# Searching crystals of space group Pm-3m for a set elastic constant C44

Which of 13 crystals of space group Pm-3m had an elastic constant C44 of 43.1 GPa, within 2.0 GPa? We calculated one candidate after another with MACE-MPA-0 in MACE. Each candidate's mean nearest-neighbour distance, taken from earlier calculations, is given in the table.

\begin{tabular}{lr}
\hline
candidate & mean nearest-neighbour distance (Å) \\
\hline
Fe4P & 2.21 \\
Cr3InN & 2.13 \\
Sb & 3.11 \\
Hf3MoC4 & 2.29 \\
Sc4C3N & 2.33 \\
Ca3PN & 2.57 \\
Zn8Ag3Au5 & 2.75 \\
Ca3AsN & 2.58 \\
Cd3PbTe4 & 3.13 \\
Ni3PbC & 2.14 \\
Ca3SbN & 2.64 \\
ScGe4Sn3 & 2.87 \\
Sr4SeS3 & 3.06 \\
\hline
\end{tabular}

For crystals of space group Pm-3m, a larger mean nearest-neighbour distance had mostly come with a lower elastic constant C44 in earlier results, so the search followed that trend.

For the first candidate, Sb, the elastic constant C44 came out as 11.9 GPa. Too low: the next choice was ScGe4Sn3, whose mean nearest-neighbour distance was smaller at 2.87 Å. The result was 2.4 GPa. Against the rule, the result for ScGe4Sn3 was further from the target. Factors other than the mean nearest-neighbour distance played a part, and the search went on. Since the result was too low, we chose Ca3PN, with a smaller mean nearest-neighbour distance of 2.57 Å. It gave 47.5 GPa. Following a straight line through the last two points to a mean nearest-neighbour distance of about 2.60 Å, we chose Ca3AsN (2.58 Å). The result was 46.1 GPa. Too high: the next choice was Ca3SbN, whose mean nearest-neighbour distance was larger at 2.64 Å. The result was 47.5 GPa. For Ca3SbN, the value went the wrong way, which showed that the mean nearest-neighbour distance was not the only factor. We carried on. To bring the value down, we picked Zn8Ag3Au5, with a larger mean nearest-neighbour distance of 2.75 Å, and obtained 44.3 GPa. This was the crystal the search had been looking for, found after six runs.